At which biaxial strain in the (001) plane does the volume per atom of V6CN5 (P2/m) come to 8.417 Å³, within 0.010 Å³? To answer this, PBEsol calculations are run in VASP at several settings. Only the settings -1, 0, +1 and +2 % can be computed.

The starting point is 0 %, and the result there is 8.518 Å³.

Because stretching a crystal usually gives it more volume, and the value so far is too high, the workflow moves to -1 %. This run gives 8.419 Å³.

The search is complete after two runs, because this value is within the tolerance.